The target is a mean nearest-neighbour distance of 2.4644 Å for ZnHgSe2 (R3m), with a tolerance of 0.0010 Å. The thickness of a film with (11-20) faces is varied between runs, each calculated with r2SCAN in VASP 6.6.1. At settings other than 4.1, 6.2, 8.3 and 10.4 Å, no runs could be done.

Starting at 4.1 Å, one obtains 2.4373 Å.

Since the search began at an end of the range and the result there is too low, only one side of the range is left to examine. The calculation at 6.2 Å gives 2.4647 Å.

The deviation from the target is now within the tolerance, and the search is concluded.